Target: a minimum direct gap of 1.496 eV for AlBN2 (P3m1), within 0.007 eV. Setting varied: pressure. Method: r2SCAN+rVV10 in VASP 6.6.1. The crystal structures were relaxed with rev-vdW-DF2 before these calculations. The data set covers 0, 2, 4, 6 and 8 GPa and no other settings.

First run: at 0 GPa, 1.383 eV. The first run used a setting at one end of the range. Its result was too low. Only settings on one side are left. The next run uses 2 GPa and gives 1.427 eV. A linear estimate places the target at about 5.1 GPa. So the next run is at 6 GPa, which gives 1.501 eV. This is within the tolerance. The search ends here.